## Films with (100) faces that contain ruthenium screened for a target density of states near the Fermi level

Among 11 films with (100) faces that contain ruthenium, one is sought with a density of states near the Fermi level of 0.71 states/eV per atom, within 0.02 states/eV per atom. Since each density of states near the Fermi level must be calculated with r2SCAN in VASP, the candidates are taken one by one. For each candidate, the mean nearest-neighbour distance has already been calculated. These values are collected in the following table.

```
candidate,crystal structure,film,mean nearest-neighbour distance (Å)
RuO2(100),rutile,11.2 Å,1.92
RuC2(100),Pmmn,6.4 Å,1.63
GaRu3(100),I4/mmm,3.7 Å,2.49
RuMo(100),C2,10.5 Å,2.56
YRu2Si2(100),I4/mmm,4.1 Å,2.45
Al4CuRu(100),I422,5.9 Å,2.49
Al3Cu3Ru4(100),C2/m,14.5 Å,2.51
NiRuMo(100),C2/m,9.3 Å,2.47
IrRu3(100),Imm2,5.4 Å,2.52
TiRuO4(100),P-42_1m,7.0 Å,1.86
IrRuO4(100),P-42_1m,8.9 Å,1.93
```

Earlier results for films with (100) faces that contain ruthenium show that those with a larger mean nearest-neighbour distance mostly have a higher density of states near the Fermi level. This guides the choice of the next candidate. The search opens with RuMo(100). Its density of states near the Fermi level is 0.99 states/eV per atom. Too high. We move to a smaller mean nearest-neighbour distance and take IrRuO4(100), whose mean nearest-neighbour distance is 1.93 Å. The result is 0.75 states/eV per atom. From the last two results, a linear estimate places the target near a mean nearest-neighbour distance of 1.82 Å. TiRuO4(100), with 1.86 Å, is the nearest candidate left and gives 0.71 states/eV per atom. This crystal is therefore the one that was sought, and the search ends here.